**Setting the biaxial strain in the (001) plane to reach a target mean nearest-neighbour distance in BiSbSeO2 (Cmmm)**

We sought the biaxial strain in the (001) plane at which the mean nearest-neighbour distance of BiSbSeO2 (Cmmm) reaches 2.4502 Å, within 0.0009 Å. The mean nearest-neighbour distance was calculated with MACE-MPA-0 in MACE 0.3.16. Only -2.25, -1.5, -0.75 and 0 % are available as settings for the runs.

We started at 0 %. This gives 2.4555 Å. It is known that stretching a crystal usually moves its atoms apart. The result so far was too high, so the next setting was -0.75 %. This gave 2.4499 Å.

This lies within the tolerance, which ends the search after two runs. Interpolated between runs, 2.4502 Å is reached at about -0.710 %.